The aim is to find which of 11 crystals that contain lead has a band gap of 1.26 eV, within 0.10 eV. The band gap is calculated with mBJ in VASP, one candidate at a time. Structural relaxation was done separately, with PBEsol, before the properties were calculated.

The table lists each candidate together with its mean atomic mass, which is already known.

| candidate | structure | mean atomic mass (u) |
|---|---|---|
| CsRbSn2Pb2O7 | P3 | 75.6 |
| ZrHfPb2O6 | I4/m | 78.0 |
| BaZr2PbO6 | Pmm2 | 62.3 |
| TiSnPb2O6 | Imm2 | 67.7 |
| Pb5TeS4 | I-4m2 | 129.2 |
| SnPbTeS | P2_1/m | 121.4 |
| Pb2TeSe | Pmc2_1 | 155.2 |
| ZrSnPb2O6 | Fm-3m | 72.0 |
| HfTi2Pb3O9 | Cmmm | 69.3 |
| HfSnPb4Sb2O13 | Cm | 75.1 |
| NaPb2BiO6 | P4mm | 74.2 |

Among crystals that contain lead, a higher mean atomic mass has mostly gone with a smaller band gap in earlier results, and the search makes use of this. The first calculation is made for BaZr2PbO6 and yields 4.29 eV. This is too high, so the next candidate should have a higher mean atomic mass: Pb5TeS4, with 129.2 u. It gives 1.22 eV. This crystal meets the target of 1.26 eV within the tolerance, and the search ends after two runs.